## Search over pressure for a target density in CdSnO2 (P4/nmm)

Calculations with r2SCAN+D3(BJ) in VASP were used to determine at which pressure the density of CdSnO2 (P4/nmm) comes to 7.11 g/cm³, within 0.01 g/cm³. Runs are available at 0, 0.5, 1 and 1.5 GPa and at no other settings, which means the setting in question can only be one of these.

The search begins at 0 GPa, where the result is 6.87 g/cm³. It is known that pressure raises the density. With the current value too low, this pointed the search toward 0.5 GPa, and the run there gave 6.95 g/cm³. A linear estimate from the last two results places the target near 1.50 GPa. The closest setting available is 1.5 GPa, where the value is 7.11 g/cm³. This lies within the tolerance, so the search ends here after three runs.

Taken together, the runs described above are summarized below in the order of their execution.

```
pressure (GPa)  density (g/cm³)
0                          6.87
0.5                        6.95
1.5                        7.11
```